At what strain along [010] under uniaxial stress does the density of LiInBi8Te14 (P2/m) reach 7.761 g/cm³, within 0.006 g/cm³? Calculations with PET-OMat-S+D3(BJ) in UPET 0.3.1 are used to answer this. The available settings are limited to -4.5, -3, -1.5 and 0 %.

The search begins at 0 %, with a result of 7.682 g/cm³. The value so far is too low. Since stretching a crystal usually lowers its density, the next setting is -1.5 %, which gives 7.718 g/cm³. The last two runs, joined by a straight line, point to about -3.3 %. At -3 %, the nearest available setting, the result is 7.762 g/cm³. With this result inside the tolerance, the search is complete after three runs.